In this search, the setting that changes is the strain along [001] under uniaxial stress, and the goal is a transverse strain of 0.540 % for TaAgW3 (Cm), within 0.050 %. All runs use EAM in LAMMPS. Only the following settings can be computed: -2, -1, +1 and +2 %.

The search opens at +1 %, with a result of −0.273 %.

It is known that a crystal that is stretched in one direction usually shrinks across it. Because the result obtained so far is too low, the next run uses −2 %, and it yields 0.544 %. This is close enough to the target of 0.540 %, so the search stops after two runs.